Which of 12 crystals that contain hafnium has a density of 9.051 g/cm³, within 0.200 g/cm³, is examined here with PET-MAD-S 1.6 in UPET, the density being calculated for one candidate at a time.

Known values of the mean atomic mass for the candidates are collected in the following table.

| candidate | structure | mean atomic mass (u) |
|---|---|---|
| ZrHf2SnS8 | C2/m | 68.62 |
| HfTiC | Cmmm | 79.46 |
| ZrHfSe4 | P4/mmm | 97.60 |
| HfTiSn2O6 | Amm2 | 55.98 |
| ZrHfTa2O8 | Pm | 63.30 |
| Zr2HfTiO8 | Pmm2 | 44.73 |
| ZrHf3In6Au6 | I-42m | 156.09 |
| Hf2TaNbN4 | P3m1 | 85.86 |
| Hf5GeN8 | Pm | 76.94 |
| HfGe2SnO8 | Cmm2 | 47.54 |
| Hf3N2O3 | Cmcm | 76.44 |
| Zr3HfN4 | I4/mmm | 63.52 |

For crystals that contain hafnium, it is known from earlier results that the density is mostly higher where the mean atomic mass is higher. This relation served as a guide in the search.

The first crystal examined is Hf5GeN8, and its density is 8.392 g/cm³. The result lies below the target. Accordingly, Hf2TaNbN4, whose mean atomic mass of 85.86 u is higher, is calculated next and gives 12.913 g/cm³. Linear estimation based on the previous two results points to a mean atomic mass of about 78.24 u. Accordingly, HfTiC, with 79.46 u, is calculated next, giving 9.060 g/cm³. The target of 9.051 g/cm³ is reached within the tolerance, and the search was completed after three runs with this crystal.